Among 11 crystals that contain barium, a Young's modulus of 45.25 GPa (tolerance 8.00 GPa) is sought. Each candidate is calculated in turn with PBEsol using Quantum ESPRESSO 7.5.

From earlier calculations, the formation energy values are as follows.

| candidate | formation energy (eV/atom) |
|---|---|
| Ba3GeSe4 (Pm-3m) | -1.45 |
| Ba2SrHg3 (P-3m1) | -0.57 |
| Ba2SbCl (R-3m) | -1.63 |
| BaAlGeH (P3m1) | -0.57 |
| BaSrTiO4 (I4mm) | -3.12 |
| Ba2TiSnO6 (P4mm) | -2.77 |
| Ba2NaBrO6 (Fm-3m) | -1.50 |
| Ba2ScNbO6 (Fm-3m) | -3.24 |
| BaCd2As2 (P-3m1) | -0.63 |
| BaMg2As2 (P-3m1) | -0.95 |
| Ba2MgWSe6 (Fm-3m) | -1.03 |

Trend from earlier results, limited to crystals that contain barium: higher formation energy, mostly lower Young's modulus. Candidates are picked accordingly.

Run 1 is BaMg2As2. Its Young's modulus is 84.46 GPa. To bring the value down, Ba2SrHg3 is taken next, with a higher formation energy of -0.57 eV/atom. It gives 41.48 GPa. This is the crystal sought, and the search ends.